Our target is a formation energy of -3.260 eV/atom, with a tolerance of 0.100 eV/atom, somewhere among 12 crystals of four elements. We calculate the candidates one by one with r2SCAN in the unnamed code. For each candidate, the mean nearest-neighbour distance is already available from earlier calculations. The values are as follows.

```
candidate	mean nearest-neighbour distance (Å)
TaAlCoCu (P4mm)	2.508
Li3PSe2S2 (Fmm2)	2.263
TiTaNbRu3 (Pmm2)	2.668
CoPtSiGe (Pmn2_1)	2.347
Ba2NbPbO6 (Amm2)	2.137
Gd4BiSbO4 (Pmmn)	2.514
BaHfTi2O7 (Imma)	2.017
ZrW2MoN2 (Amm2)	2.058
LuScTa2O8 (I-4m2)	1.895
BeCdSeS (Pmm2)	2.291
TiTaWC (P-6m2)	2.320
Ca2ZrSnO6 (I4/m)	2.129
```

Earlier results for crystals of four elements show that those with a larger mean nearest-neighbour distance mostly have a higher formation energy. This guides which candidate to try next.

We start with TiTaNbRu3, which gives -0.481 eV/atom. Too high, so we choose a smaller mean nearest-neighbour distance. The next candidate is Ba2NbPbO6 (2.137 Å), which gives -2.595 eV/atom. Drawing a straight line through the last two results, we expect the target near a mean nearest-neighbour distance of 1.970 Å. The closest remaining candidate is BaHfTi2O7 at 2.017 Å, which gives -3.308 eV/atom. BaHfTi2O7 meets the target with -3.308 eV/atom, after three runs.